# Screening crystals of space group I-4 that contain oxygen for a wanted net spin moment per atom

Here the search is over 8 crystals of space group I-4 that contain oxygen for a net spin moment per atom of 0.208 μB, allowing 0.009 μB. The calculations are done one at a time with PBE in CP2K.

The volume per atom values below come from earlier calculations, one for each candidate.

| candidate | volume per atom (Å³) |
|---|---|
| LiNiAsO4 | 13.2 |
| BaSrRuPbO6 | 15.4 |
| BaRuSnPbO6 | 14.1 |
| TaOsAs2O8 | 11.5 |
| BaSrRuSnO6 | 14.0 |
| TaOsBi2O8 | 14.1 |
| TaOsSb2O8 | 13.3 |
| LiMnAsO4 | 14.2 |

In crystals of space group I-4 that contain oxygen, the volume per atom and net spin moment per atom have tended to move together in earlier results: a larger volume per atom mostly means a larger net spin moment per atom. That guides the search.

First up is LiMnAsO4, and its net spin moment per atom is 0.714 μB. Too high, so the next choice is TaOsAs2O8, whose volume per atom is smaller at 11.5 Å³. The result is 0.060 μB. This is too low. Going to a larger volume per atom leads to TaOsSb2O8, at 13.3 Å³, which gives 0.066 μB. That is too low, so the next candidate should have a larger volume per atom: BaSrRuSnO6, with 14.0 Å³. It gives 0.204 μB. That is within tolerance, so this crystal is the answer to the search.